## Which of the films that contain niobium has the wanted surface energy

Using r2SCAN in the unnamed code, we calculate the surface energy of candidates from a set of 13 films that contain niobium, one at a time, until one lies within 0.06 J/m² of 1.04 J/m². From earlier calculations we already know the mean nearest-neighbour distance of every candidate. The values are collected here:

| candidate | crystal structure | film | mean nearest-neighbour distance (Å) |
|---|---|---|---|
| Nb2W(001) | I4/mmm | 14.6 Å | 2.76 |
| NbMoN2(11-20) | P-6m2 | 8.7 Å | 2.11 |
| NbSi2(11-20) | P6_422 | 8.7 Å | 2.55 |
| TiNbO4(100) | Cmmm | 9.9 Å | 1.92 |
| Nb8Au(110) | I4/mmm | 6.8 Å | 2.79 |
| NbAl5Ni2(100) | I4/mmm | 5.9 Å | 2.47 |
| NbNi4P2(001) | P4_2/mnm | 8.8 Å | 2.26 |
| NbMo(010) | Cmmm | 9.1 Å | 2.71 |
| Nb2VWO8(010) | Cmm2 | 3.4 Å | 1.94 |
| NbAlO4(100) | P2_1 | 9.7 Å | 1.86 |
| GdNbO4(101) | I4_1/a | 9.4 Å | 1.94 |
| Nb2Ni(100) | I4/mcm | 12.3 Å | 2.54 |
| Nb2AsP(010) | Imm2 | 15.3 Å | 2.54 |

For films that contain niobium, earlier results suggest that the mean nearest-neighbour distance and the surface energy rise together: a larger mean nearest-neighbour distance mostly means a higher surface energy. The choice of candidate follows this rule.

1. For Nb8Au(110), the first crystal we try, the result is 2.67 J/m².
2. The value is above the target, so we go to a smaller mean nearest-neighbour distance. TiNbO4(100), with 1.92 Å, gives 1.01 J/m².

With this result, the crystal we were after has been found.